We sought, among 9 crystals that contain germanium, a crystal with a band gap of 2.51 eV to within 0.20 eV. Candidates were calculated one after another with HSE03 using VASP. These calculations were performed on structures relaxed earlier with PBEsol. Below, each candidate is listed together with its known mean atomic mass.

```
candidate         structure  mean atomic mass (u)
Zn2Cu4SiGeSe8          Amm2                    70
GeSnTe2                P2/m                   112
Si5Ge                  P3m1                    36
Hf3Si2GeN8               Pm                    55
Hf3Ge3N8                 Pm                    62
ZrNiGe         half-Heusler                    74
Si2GeO6                C222                    25
HfSi2GeSn2N8             Pm                    47
Si2GeO6                  C2                    25
```

For crystals that contain germanium, earlier results indicate that the band gap is mostly smaller where the mean atomic mass is higher. The search made use of this relation.

The search started with Si2GeO6 (C2), whose band gap comes out as 6.40 eV. Since the result is too high, Zn2Cu4SiGeSe8, whose mean atomic mass is higher at 70 u, was calculated next, giving 0.81 eV. Linear estimation from the two most recent results points to a mean atomic mass of about 56 u. Among the remaining crystals, Hf3Si2GeN8, with 55 u, is closest and gave 3.08 eV. Fitting a straight line to the last two points, the target corresponds to a mean atomic mass near 59 u. Hf3Ge3N8, at 62 u, is the nearest candidate left and yields 2.64 eV. With the tolerance met, this crystal is identified as the one sought.